The question was which of 13 crystals that contain germanium had a formation energy of -1.77 eV/atom, within 0.08 eV/atom. It was answered by r2SCAN calculations in the unnamed code, one candidate after another. Earlier calculations had already given the volume per atom for every candidate, as shown in the following table.

```
candidate	volume per atom (Å³)
Ca2Ge3O8 (C2/m)	11.64
Ge2Bi2Te4Se (Cm)	32.71
Hf2Co4Si3Ge (Amm2)	13.33
Si5Ge (Amm2)	20.54
SrGe2 (P6/mmm)	25.65
NbGaGe2 (P6_3mc)	19.22
SiGe3 (P-6m2)	22.05
Si2Ge3Sn (Cm)	23.58
BeCu2GeTeSe3 (P1)	21.55
In2Ge2O7 (Fd-3m)	10.50
GeO2 (P4_32_12)	14.72
VMoSiGe3 (Cm)	14.32
CdGeBiP (R3m)	25.65
```

In earlier results for crystals that contain germanium, those with a larger volume per atom mostly also had a higher formation energy, and this trend guided the search.

1. The search began with Si2Ge3Sn, whose formation energy came out as 0.06 eV/atom.
2. The result was above the target, and the next candidate was chosen with a smaller volume per atom. This was In2Ge2O7 (10.50 Å³), which gave -1.84 eV/atom.

This crystal satisfied the target within the tolerance, and no further candidates were checked.